### A screen of crystals that contain indium for a target formation energy

Candidates are calculated one after another until one has a formation energy of −0.107 eV/atom, within 0.010 eV/atom. The pool holds 8 crystals that contain indium. The method is PBE in GPAW.

The table gives the known mean atomic mass for every candidate.

```
candidate,structure,mean atomic mass (u)
InAuSe,P4/mmm,130.25
In4BiSb3,P-4m2,129.19
In4SbAs2P,P-42m,95.23
In3Cu5O4,Pm,60.52
Al2GaInSb4,Pm,90.69
GaInSbAs,Pmm2,95.31
Ca6InAu,C2/m,69.03
InCuAu,P3m1,125.11
```

For crystals that contain indium, the mean atomic mass and the formation energy tend to rise together. A higher mean atomic mass usually means a higher formation energy. The search uses this pattern.

First, Ca6InAu is calculated. It gives −0.286 eV/atom.

This is below the target. The next candidate should have a higher mean atomic mass. The choice is GaInSbAs (95.31 u), which gives −0.188 eV/atom.

If the last two results are joined by a straight line, the target corresponds to a mean atomic mass of roughly 117.03 u. Among those not yet calculated, InCuAu (125.11 u) is nearest, and the result is 0.001 eV/atom.

No match was found. For the wanted crystal, the mean atomic mass should lie between 95.31 u and 125.11 u. This follows from the results so far and from the rule that guided the search. No candidate left untried falls between these values. The result nearest to this range was that of GaInSbAs, at −0.188 eV/atom.